## Which strain along [0001] under uniaxial stress brings Na4HgP2 (R-3m) to the wanted transverse strain?

Our target is a transverse strain of −0.122 % for Na4HgP2 (R-3m), within 0.030 %. We vary the strain along [0001] under uniaxial stress and calculate each setting with PET-OMat-S+D3(BJ) in UPET. At present the workflow accepts just the settings -1.5, -0.75, +0.75 and +1.5 %.

The first result is 0.146 %, at −0.75 %.

The last run leaves the value too high. It is known that a crystal that is stretched in one direction usually shrinks across it. Accordingly, the next run takes +1.5 %, giving −0.258 %.

By a linear estimate, the target lies at about +0.74 %. The run at +0.75 %, the nearest available setting, gives −0.138 %.

This is within the tolerance, so the search ends.